This section follows a search for the biaxial strain in its plane that gives CdBr2 (single layer) a mean nearest-neighbour distance of 2.8253 Å, within 0.0010 Å, the mean nearest-neighbour distance being calculated with PBE in Quantum ESPRESSO 7.5. At our disposal are runs at the settings -0.75, 0, +0.75 and +1.5 % and at no others, and it is within this set that the answer has to be found.

The search opens with a run at +1.5 %, which gives 2.8382 Å. It is known that stretching a crystal usually moves its atoms apart. With the current value too high, this fixes the side on which the search must continue, and the run with +0.75 % returned 2.8315 Å.

On a linear estimate based on the last two runs the target lies at roughly +0.06 %. Of the settings available, 0 % comes closest, and there the result is 2.8248 Å. This meets the target 2.8253 Å within the tolerance, which concludes the search after three runs.